Search for the biaxial strain in the (10-10) plane that gives ZnS (P6_3mc) the wanted volume per atom

For ZnS (P6_3mc), the biaxial strain in the (10-10) plane was sought at which the calculated volume per atom equals 19.00 Å³ within 0.03 Å³. All runs used PBEsol in Quantum ESPRESSO. Runs are restricted to -0.8, 0, +0.8 and +1.6 %.

At +1.6 %, the initial value is 19.54 Å³. Given that stretching a crystal usually gives it more volume, and that the value so far is too high, the next setting is +0.8 %. It gives 19.36 Å³. Joining the last two runs by a straight line gives an estimate of about -0.80 %, and the closest setting that can be used, -0.8 %, gives 19.01 Å³. Since this is within the tolerance, no further runs are needed, and the search is complete after three runs.